The question is at which pressure the minimum direct gap of SrSnO3 (cubic perovskite) equals 3.40 eV, to within 0.04 eV. It is answered by r2SCAN calculations carried out in VASP. Runs are available only at the following settings: 0, 2.5, 5 and 10 GPa.

At 10 GPa, the calculated value is 3.77 eV. The first run used a setting at one end of the available range and gave a value above the target. Only settings on one side remain. The next run uses 2.5 GPa and gives 3.18 eV. A straight line through the two most recent results crosses the target at approximately 5.3 GPa. Calculated at 5 GPa: 3.38 eV. The result agrees with the target of 3.40 eV within the tolerance. The search is complete after three runs.